A crystal with the wanted electron affinity, picked from films that contain oxygen

Which of these 10 films that contain oxygen has an electron affinity of 3.544 eV, give or take 0.200 eV? We work through them one by one with r2SCAN runs in VASP. The crystal structures were relaxed beforehand with PBEsol.

Each candidate's band gap is known from previous calculations and listed below.

\begin{tabular}{lrrr}
\hline
candidate & crystal structure & film & band gap (eV) \\
\hline
La2MgHfSeO5(11-20) & – & 11 Å, Se at the surface & 3.1 \\
TaNO(001) & C2/m & 12.8 Å & 2.0 \\
NiWO4(001) & P2/c & 7.4 Å & 1.5 \\
SrO(110) & rock salt & 7.2 Å & 2.3 \\
GeSnO4(010) & Cmmm & 9.8 Å & 1.4 \\
Mg4Sb2O(001) & I4/mmm & 21.6 Å & 0.1 \\
Al2O3(0001) & P3\_121 & 11.0 Å & 4.2 \\
MgWO4(001) & P2/c & 9.9 Å & 3.6 \\
Cu2O(111) & Pn-3m & 9.8 Å & 0.7 \\
KScO2(11-20) & R-3m & 9.6 Å & 3.2 \\
\hline
\end{tabular}

Earlier work on films that contain oxygen suggests a rule of thumb: where the band gap is larger, the electron affinity is mostly smaller. We follow it here.

1. Starting with La2MgHfSeO5(11-20): 4.024 eV.
2. The last result is above the target, so the search moves to a larger band gap. MgWO4(001), with 3.6 eV, gives 3.936 eV.
3. Too high, so we chose Al2O3(0001), with a larger band gap of 4.2 eV. It gives 3.127 eV.

After three runs, the search ends without a suitable crystal. By the guiding rule and what we've computed, its band gap should lie between 3.6 eV and 4.2 eV. No untried candidate does. The best we got was 3.936 eV, for MgWO4(001).